Our aim is to tune the pressure until the lattice parameter a of YNbO4 (Cmmm) equals 6.8391 Å within 0.0030 Å, with every step computed using PBEsol in VASP 6.6.1. The settings available for the runs are limited to 0, 1.5, 3 and 4.5 GPa.

Starting at 1.5 GPa, we obtain 6.8717 Å. The result up to this point is too high. It is known that pressure usually shortens the lattice parameters, so the setting has to be shifted accordingly, and with 3 GPa the calculation gives 6.8549 Å.

If the last two results are joined by a straight line, the target falls at about 4.4 GPa. The closest setting on offer is 4.5 GPa, which gives 6.8385 Å. Since this is within the tolerance, no further runs are needed, and the search ends after three runs.